**A search among crystals that contain germanium for a wanted value of effective electron mass**

To find an effective electron mass of 0.59 mₑ, within 0.01 mₑ, among 14 crystals that contain germanium, I ran PBE calculations in VASP for one candidate after another.

The band gap of each candidate is known from earlier calculations and is listed below.

| candidate | structure | band gap (eV) |
|---|---|---|
| Hf3Ge3N8 | P-6 | 1.499 |
| Sc2Ge2O7 | C2/c | 4.163 |
| HfIn2GeO7 | Cm | 2.383 |
| GeSn3Bi4O14 | R-3m | 2.664 |
| HfSi2GeO8 | P3 | 4.387 |
| K2Na2GeSe4 | Fddd | 1.447 |
| SiGeO4 | Pmma | 3.792 |
| Mg3HgGe2Se8 | C2 | 0.944 |
| Ge6SnTe6Se | Cm | 0.457 |
| LaTiAlGeO6 | F-43m | 2.506 |
| MgZnGeO4 | Imma | 1.837 |
| Ba6SiGeO10 | I-42m | 3.097 |
| SiGeO4 | P-3m1 | 3.656 |
| Li2Be2GeS | P4mm | 0.469 |

For crystals that contain germanium, previous results indicate that the band gap and the effective electron mass tend to rise together: where the band gap is larger, the effective electron mass is mostly larger as well. This informs the order of candidates.

For the first candidate, K2Na2GeSe4, the effective electron mass comes out as 0.25 mₑ. Since the result is below the target, I chose a crystal with a larger band gap, namely HfSi2GeO8 (4.387 eV), which gave 0.67 mₑ. A linear estimate from the last two points places the target near a band gap of 3.827 eV. The closest remaining candidate is SiGeO4 (Pmma), at 3.792 eV, which yielded 0.51 mₑ. A linear estimate from the last two results points to a band gap near 4.089 eV. The closest remaining candidate is Sc2Ge2O7, at 4.163 eV, which gives 0.59 mₑ. The result agrees with 0.59 mₑ, which identifies this crystal as the one sought.